Selection from crystals of three elements by volume per atom

Among 13 crystals of three elements, one with a volume per atom of 28.65 Å³, within 0.70 Å³, was to be found. Candidates were calculated one at a time with AM05 in SIESTA.

The mean atomic mass is already known for every candidate and is listed below:

| candidate | mean atomic mass (u) |
|---|---|
| MnCdS2 (Cm) | 58 |
| TiMo3N2 (Imm2) | 61 |
| Ta2ZnSi (Pmmm) | 114 |
| CaSnO3 (R-3) | 41 |
| HfSn3F10 (Pmmm) | 52 |
| Pb4IBr7 (Cm) | 126 |
| HfPdSi (Pnma) | 104 |
| SiGeO4 (P-42_1m) | 27 |
| Pt2SeO (P4/mmm) | 121 |
| ZnPbTe2 (R-3m) | 132 |
| Ta3Ru2W (P4/mmm) | 155 |
| HfSnO4 (Pnc2) | 60 |
| CaMg2Sb2 (P-3m1) | 66 |

For crystals of three elements, a higher mean atomic mass has been found in earlier results to go mostly with a larger volume per atom. The choice was guided by this. The search was started with Ta2ZnSi, which gave 15.23 Å³. Too low, so the search moved to a higher mean atomic mass, choosing ZnPbTe2 at 132 u. It gave 28.29 Å³. The target of 28.65 Å³ is met within the tolerance, so this crystal is the one that was sought.